Strain normal to the plane of Ga2In4AsP5 (Pm) as a function of biaxial strain in the (100) plane

For Ga2In4AsP5 (Pm), the strain normal to the plane should be -2.197 %, within 0.200 %. Which biaxial strain in the (100) plane gives this? PET-OMAD-S calculations in UPET 0.3.1 are used to find out. The choice of setting is limited to -2, -1, +1 and +2 %.

First run: -2 %. Result: 2.167 %. So far the value is too high. Since a crystal that is stretched in a plane usually gets thinner across it, we move to +1 %. The result is -1.093 %.

A linear estimate from the last two runs gives about +2.0 %. The closest setting we can use is +2 %. The result is -2.198 %. Result: +2 % gives -2.198 %. This is close enough to -2.197 %. In total, three runs were made.

All runs described above are listed here in order.

| strain (%) | normal strain (%) |
|---|---|
| -2 | 2.167 |
| 1 | -1.093 |
| 2 | -2.198 |